Aim of this series: pick out, from 10 crystals of two elements, a crystal with a minimum direct gap of 3.143 eV within 0.200 eV, calculating one candidate at a time with RPBE in VASP. The table gives the known mean atomic mass of every candidate.

```
candidate    structure  mean atomic mass (u)
PbF2          fluorite                 81.73
HfGe       zinc blende                125.56
Al2O3              R-3                 20.39
SiC                R3m                 20.05
Al2O3              R3m                 20.39
AlP        zinc blende                 28.98
TiC        zinc blende                 29.94
SiC           wurtzite                 20.05
AlSb       zinc blende                 74.37
RuAs2             Pnnm                 83.64
```

The next candidate was chosen using earlier results for crystals of two elements, in which a higher mean atomic mass mostly came with a smaller minimum direct gap.

1. Run 1 was on TiC. The minimum direct gap came to 0.511 eV.
2. The last result was below the target. Next was SiC (R3m), chosen for its lower mean atomic mass of 20.05 u, and it gave 3.244 eV.

The value fell within the tolerance, so the search ended with this crystal.